The question was at which share of Ge replaced by Si the lattice parameter c of PdPtGe2 (Pmc2_1) would be 5.7365 Å, with a tolerance of 0.0100 Å. It was answered by runs with LDA in SIESTA. Calculations could be carried out only at 0, 25, 50, 75 and 100 %.

Starting at 50 %, the calculation returned 5.6148 Å. The value lay below the target. Since a single run gave no direction, a second was made at 100 %, giving 5.5353 Å. That step had been in the wrong direction, and the search turned to 25 %, where the result was 5.7006 Å. From the last two runs, a linear estimate placed the target at roughly 9 %. The nearest setting available was 0 %, which gave 5.7296 Å. The result at 0 %, 5.7296 Å, met the target of 5.7365 Å, which ended the search after four runs.